**The biaxial strain in the (0001) plane at which MgZnO2 (P3m1) reaches the target density**

At which biaxial strain in the (0001) plane does the density of MgZnO2 (P3m1) reach 4.056 g/cm³, within 0.006 g/cm³? Calculations with PET-OMat-S in UPET 0.3.1 are used to find out. No setting other than -1, 0, +1 and +2 % is available for a run.

Starting at 0 %, the calculation returns 4.104 g/cm³. It is established that stretching a crystal usually lowers its density. With the value so far too high, the search continues at +1 %. The result is 4.067 g/cm³. The direction was right and the step too short. At +2 %, further on, the value is 4.038 g/cm³. No available setting reaches the target of 4.056 g/cm³ within the tolerance. It lies between the results for the neighbouring settings +1 % and +2 %. The closer of these is +1 %, which gives 4.067 g/cm³. By linear interpolation, the target would be reached at about +1.4 %.